**Screening crystals of three elements for a chosen value of band gap**

Among 14 crystals of three elements, I searched for one with a band gap of 5.0 eV, to within 0.2 eV, calculating candidates one by one with mBJ in VASP. The crystal structures were relaxed beforehand with PBEsol, not with the method used here. For each candidate the table gives the known mean atomic mass.

```
candidate         structure  mean atomic mass (u)
KCdSb                P4/nmm                  91.1
RbTaO3                 C2/m                  62.9
SrSnO3                 Imma                  50.9
In2CdO4              spinel                  58.0
ZnCd4Te5                R3m                 115.3
Hf3SiO8                Immm                  57.6
ScPO4              I4_1/amd                  23.3
SrTiO3     cubic perovskite                  36.7
Al3InO6                 R-3                  29.2
YCrO3                  Pnma                  37.8
Ge6TeSe5                 Cm                  79.9
GaIn3O6                  R3                  51.0
CaTiO3                  R-3                  27.2
CdSb2O6               P-31m                  50.2
```

In earlier results for crystals of three elements, the mean atomic mass and the band gap mostly move in opposite directions, with a higher mean atomic mass usually meaning a smaller band gap. This guides my choice.

The first candidate is ZnCd4Te5, and its band gap comes out as 1.8 eV. To bring the value up I go to a lower mean atomic mass: RbTaO3 at 62.9 u gives 4.9 eV. The result is close enough to 5.0 eV, which makes this the crystal I was after.